### Target effective electron mass across crystals of space group Pm that contain arsenic

Among 12 crystals of space group Pm that contain arsenic, one with an effective electron mass of 0.12 mₑ, within 0.01 mₑ, is sought. Each candidate gets a separate mBJ calculation in VASP. Before these calculations, all structures had been relaxed with PBEsol. Earlier calculations give the band gap of each candidate:

| candidate | band gap (eV) |
|---|---|
| Ga3In3Sb3AsP2 | 0.449 |
| Al5GaSb5As | 1.073 |
| AlGa3SbAs3 | 0.704 |
| Ga2In2SbAs3 | 0.303 |
| Al5GaSb3As3 | 1.265 |
| Ca12AsP3N4 | 1.901 |
| Ga3In3Sb3As2P | 0.297 |
| AlGa2BAs4 | 0.851 |
| Al5GaSbAs5 | 1.508 |
| AlGa2InSb2As2 | 0.693 |
| Al5SbAsP3 | 1.292 |
| Al10Sb3As2P5 | 1.326 |

In earlier results for crystals of space group Pm that contain arsenic, those with a larger band gap mostly have a larger effective electron mass. The choice of candidate follows this trend.

1. For AlGa2BAs4, the first candidate, the effective electron mass comes out as 0.17 mₑ.
2. Above the target. Next is AlGa2InSb2As2, whose band gap is smaller at 0.693 eV, giving 0.12 mₑ.

With this result, the crystal sought is found after two runs.